## Searching crystals of space group F-43m for a chosen formation energy

A formation energy of -0.415 eV/atom, within 0.090 eV/atom, is wanted from one of 10 crystals of space group F-43m. Calculations with PBE in Quantum ESPRESSO test the candidates one after another.

The candidates and their known mean atomic mass are as follows.

\begin{tabular}{lr}
\hline
candidate & mean atomic mass (u) \\
\hline
SiPbO4 & 49.88 \\
CsRbPtCl6 & 69.57 \\
Li5Ta4O8 & 52.15 \\
AlCu2Ag & 65.49 \\
SiCO4 & 17.35 \\
Li5V4O8 & 21.56 \\
SrLaTaZnO6 & 56.89 \\
Li5Nb4O8 & 31.43 \\
Nb4AlTe8 & 109.19 \\
KNaGeF6 & 27.63 \\
\hline
\end{tabular}

A guide for crystals of space group F-43m: when the mean atomic mass is higher, the formation energy is mostly higher. Earlier results show this. The first calculation, for SrLaTaZnO6, gives a formation energy of -2.721 eV/atom. Since the value is too low, the next candidate has a higher mean atomic mass. That is Nb4AlTe8, with 109.19 u. Its result is -0.434 eV/atom. The target was -0.415 eV/atom, and this crystal meets it. We stop after two runs.